Using PBE in CP2K, I looked for the share of Te replaced by Se that brings the mean nearest-neighbour distance of MoTe2 (single layer) to 2.76 Å, to within 0.01 Å. Keep in mind that we can run it at 0, 16.7, 50, 83.3 and 100 %, and at no other setting.

The first run was at 83.3 %, with a result of 2.58 Å. This is below the target, but a single run doesn't show which way to move. A second run at 50 % gave 2.62 Å.

Since the last step helped but didn't go far enough, I continued to 16.7 %. The result was 2.67 Å. That is an improvement, but not yet enough, so the next setting was 0 %, further in the same direction. It gave 2.76 Å. That meets the target within the tolerance, so there was no need to go further. In all, the search used four runs.

I have collected all of these runs in the table below, kept in the order in which they were made.

```
share replaced (%)  mean nearest-neighbour distance (Å)
83.3                                               2.58
50                                                 2.62
16.7                                               2.67
0                                                  2.76
```